Finding a target density of states near the Fermi level among crystals that contain ruthenium

Among 12 crystals that contain ruthenium, I searched for a density of states near the Fermi level of 1.03 states/eV per atom within 0.02 states/eV per atom, running PBE in the unnamed code for one candidate at a time. Known beforehand for each candidate is its mean atomic mass:

| candidate | structure | mean atomic mass (u) |
|---|---|---|
| Ru2SnPbO6 | P4/mmm | 62.4 |
| Cr2AuRuO4 | C2/m | 58.3 |
| IrRu3 | R-3m | 123.9 |
| RuWO4 | Cmmm | 58.2 |
| NiRu3 | Cmc2_1 | 90.5 |
| TiAlRu2 | Heusler | 69.2 |
| LuRu2Si2 | I4/mmm | 86.7 |
| KHf2RuO6 | C2/m | 59.3 |
| TiRuO4 | Cmmm | 35.5 |
| Co2NiRu3 | P4/mmm | 80.0 |
| HfRuN2 | P-6m2 | 76.9 |
| Au4Ru | R-3m | 177.8 |

In crystals that contain ruthenium, the mean atomic mass and density of states near the Fermi level have mostly moved together in earlier results: a higher mean atomic mass, a higher density of states near the Fermi level. That is used to pick the next candidate. The first run, for Cr2AuRuO4, gives 0.50 states/eV per atom. The result is too low. IrRu3, whose mean atomic mass is 123.9 u and so higher, gives 1.02 states/eV per atom. That is close enough to 1.03 states/eV per atom to be within the tolerance, so this crystal is the one sought.